### Matching a wanted minimum direct gap among films that contain gallium

To find which of 13 films that contain gallium reaches a minimum direct gap of 1.6 eV, to within 0.1 eV, the candidates go through PBEsol calculations in GPAW 26.7.0 one at a time. Earlier calculations give the mean nearest-neighbour distance of each candidate, as listed below.

| candidate | crystal structure | film | mean nearest-neighbour distance (Å) |
|---|---|---|---|
| LiGaS2(10-10) | P-3m1 | 18.3 Å | 2.469 |
| BaGa2As2(010) | P2_1/c | 19.7 Å | 2.615 |
| GaCuTe2(110) | I-42d | 6.4 Å | 2.533 |
| GaCuTeSe(010) | Cc | 4.1 Å | 2.399 |
| LiGaSeS(100) | Pmn2_1 | 9.7 Å | 2.339 |
| GaP(110) | zinc blende | 15.6 Å | 2.361 |
| Ga2S3(010) | Cc | 6.4 Å | 2.265 |
| GaInTe5(100) | I-4 | 11.9 Å | 2.693 |
| LiGaSe2(110) | I-42d | 6.2 Å | 2.389 |
| Ga3AlAs4(11-20) | P3m1 | 4.0 Å | 2.408 |
| Ga6SbAs5(10-10) | P31m | 12.1 Å | 2.459 |
| GaCuSeS(010) | Cc | 11.5 Å | 2.290 |
| Ga3Sb2As(11-20) | P3m1 | 4.2 Å | 2.515 |

A pattern from earlier results for films that contain gallium helps here: those whose mean nearest-neighbour distance is larger mostly have a minimum direct gap that is smaller. Calculated first, BaGa2As2(010) yields a minimum direct gap of 0.9 eV. That is too low, so the next candidate should have a smaller mean nearest-neighbour distance: Ga6SbAs5(10-10), at 2.459 Å. It gives 1.1 eV. The value is below the target, so the next choice is GaP(110), with a smaller mean nearest-neighbour distance of 2.361 Å, and it gives 1.7 eV. This is the crystal the search was looking for, found after three runs.